There are 11 crystals that contain gallium. We need one with a band gap of 1.033 eV within 0.050 eV. Each candidate is run separately with G0W0@PBE in VASP 6.6.1. Geometry relaxation was done with a different method, r2SCAN+D3(BJ), before these calculations.

Known mean atomic mass for all candidates:

```
candidate  structure  mean atomic mass (u)
Ga4TeSeS2       P3m1                    69
GaS            P-6m2                    51
GaSe        P6_3/mmc                    74
Ga3InS4         P3m1                    57
GaSe             R3m                    74
GaSe            C2/m                    74
GaTe             R3m                    99
Ga2SeS         P-3m1                    63
GaIn3Se3S       P3m1                    85
GaIn3Te4        P3m1                   116
Ga4Se3S         P3m1                    68
```

In earlier results for crystals that contain gallium, mean atomic mass and band gap mostly move in opposite directions. A higher mean atomic mass points to a smaller band gap. The next candidate is picked on that basis.

Run 1 is Ga4TeSeS2. The band gap comes out at 1.333 eV.

Above target. Next candidate: GaSe (P6_3/mmc), whose mean atomic mass is higher at 74 u. Result: 1.883 eV.

The run on GaSe (P6_3/mmc) did not follow the mean atomic mass trend. The result moved away from the target. The search goes on. To bring the value down toward the target, a crystal with a higher mean atomic mass is chosen next: GaTe, at 99 u, which gives 1.028 eV.

This crystal fits the target 1.033 eV. The search ends here, after three runs.